Calculations with SevenNet-0 (SevenNet) were used to establish which biaxial strain in the (001) plane brings the volume per atom of HfSi (Pnma) to 17.41 Å³, with a tolerance of 0.02 Å³. At 0, +0.5, +1 and +1.5 %, and at no other setting, runs could be performed.

The search begins at 0 %, where the result is 17.21 Å³. So far the result is too low, and stretching a crystal usually gives it more volume. The search therefore moves to +0.5 %, where the value is 17.31 Å³.

Next, +1 % is chosen as the available setting nearest to +1.00 %, where a straight line through the last two results meets the target. It gives 17.41 Å³. Since this is within the tolerance, no further runs are needed, and the search is complete after three runs.